**How the electronic permittivity of TlBr (rock salt) depends on strain along [001] under uniaxial stress: status of the search**

The aim of this search is the strain along [001] under uniaxial stress that brings the electronic permittivity of TlBr (rock salt) to 5.430 within 0.010. All runs use PBEsol in Quantum ESPRESSO. Runs are possible only at -1.2, 0, +1.2 and +2.4 %, so the answer has to come from these settings.

I started at 0 %, which gives 5.355. The value is below the target, and with a single point I cannot tell which way to move. I tried +1.2 % next and got 5.292.

The linear estimate from the last two runs is about -1.4 %. At -1.2 %, the nearest setting I can use, the result is 5.426. This is within the tolerance, so I stopped the search after three runs.

The following table gathers the runs discussed above, listed in the sequence in which I performed them.

```json
[
  {"strain (%)": 0, "electronic relative permittivity": 5.355},
  {"strain (%)": 1.2, "electronic relative permittivity": 5.292},
  {"strain (%)": -1.2, "electronic relative permittivity": 5.426}
]
```